We look for a crystal with a minimum direct gap of 2.5 eV, allowing 0.3 eV, among 13 crystals of two elements. One candidate at a time is calculated with LDA (VWN) in FLEUR MaX-R8.1. The crystal structures were relaxed beforehand with PBEsol, a different method from the one used for the values here. The mean atomic mass of each candidate is already known and is listed in the table below.

```
candidate        mean atomic mass (u)
KF (rock salt)                   29.0
LiI (rock salt)                  66.9
BeO (wurtzite)                   12.5
ZrS2 (P4_2/nmc)                  51.8
NaH (rock salt)                  12.0
SnC (P6_3mc)                     65.4
RbF (rock salt)                  52.2
BN (wurtzite)                    12.4
CaCl2 (Pnnm)                     37.0
GaN (wurtzite)                   41.9
MgO (wurtzite)                   20.2
AlN (wurtzite)                   20.5
MgTe (wurtzite)                  76.0
```

To choose among the candidates, we use what earlier results for crystals of two elements show: a higher mean atomic mass mostly comes with a smaller minimum direct gap.

The first calculation, for CaCl2, gives a minimum direct gap of 5.2 eV.

That is too high, so the next candidate has a higher mean atomic mass: LiI, with 66.9 u. It gives 4.3 eV.

The value is too high. A higher mean atomic mass should help, so MgTe (76.0 u) is next. Its result is 2.3 eV.

This is close enough to 2.5 eV, so this crystal is the answer to the search.